## Reaching a chosen maximum gap near the Fermi level in Mg2PN3 (Cmc2_1) by adjusting share of P replaced by As

Calculations with LDA in CP2K are used to determine the share of P replaced by As at which the maximum gap near the Fermi level of Mg2PN3 (Cmc2_1) comes to 3.611 eV, within a tolerance of 0.010 eV. It should be kept in mind that the geometries come from a prior relaxation with HSE06. A run is possible at each of 0, 8.33, 12.5 and 25 %, and these are the only settings we can use.

The search opens with a run at 12.5 %, and the result is 3.456 eV.

So far the value is below the target. To learn which way to go, we make a second run at 8.33 %, and it returns 3.496 eV.

The direction was correct but the step not large enough, so we continue to 0 %, which gives 3.617 eV.

That is within the tolerance around the target of 3.611 eV, which brings the search to an end.

An interpolation between the runs places the setting for exactly 3.611 eV at about 0.41 %.